The thickness of a film with (100) faces giving MgSiO3 (C2/m) an ionisation energy of 6.354 eV (within 0.009 eV) is sought. Each run uses PBE in SIESTA. Runs are available only at 5.2, 10.4, 15.6 and 20.8 Å.

Start at 15.6 Å. Result: 6.526 eV.

Value too high. Probe at 20.8 Å to find the direction: 6.530 eV.

Wrong way. Try 5.2 Å: 6.351 eV.

The result is close enough to 6.354 eV. Search ends.